The question is at which biaxial strain in the (110) plane the minimum direct gap of GeC (zinc blende) reaches 4.528 eV, to within 0.020 eV. Calculations with VASP at the G0W0@PBEsol level are used to answer it. The geometries used here are those obtained from an earlier relaxation with PBEsol. Calculations are, however, available only at -2.25, -1.5, -0.75 and 0 %, so the answer must be drawn from these settings alone.

The first run, at 0 %, gives 4.400 eV.

-1.5 % is taken next, because the first run, made at the outermost setting, returned a value that was too low and so left only one direction open. The value at -1.5 % is 4.568 eV.

Since -1.5 % and 0 % bracket the target, -0.75 %, lying between them, is tried next and yields 4.463 eV.

Between the neighbouring settings -1.5 % and -0.75 % the result passes through the target of 4.528 eV, but neither setting brings it within the tolerance. The nearest result is that of -1.5 %, namely 4.568 eV. Interpolating linearly, the target would be reached at approximately -1.21 %.